# Finding the strain along [001] under uniaxial stress that gives AlRu (CsCl type) a chosen uniaxial stress

The task is to find the strain along [001] under uniaxial stress at which the uniaxial stress of AlRu (CsCl type) reaches -3.1 GPa, within 0.6 GPa. We answer this with SevenNet-l3i5 calculations in SevenNet 0.13.0. Runs are limited to -2.4, -1.2, +1.2 and +2.4 %, and no other setting can be chosen.

We start at -2.4 % and obtain -6.1 GPa. So far the result is too low, and more stretching needs more tensile stress. The search therefore moves to +1.2 %, on the side that corrects this, and obtains 2.7 GPa. Fitting a straight line to the last two runs places the target at about -1.2 %. We take -1.2 %, the nearest available setting, which yields -3.0 GPa. This meets the target within the tolerance, and the search is complete after three runs.

The following table gives each run from the steps above, in the order in which they were made.

```
strain (%),uniaxial stress (GPa)
-2.4,-6.1
1.2,2.7
-1.2,-3.0
```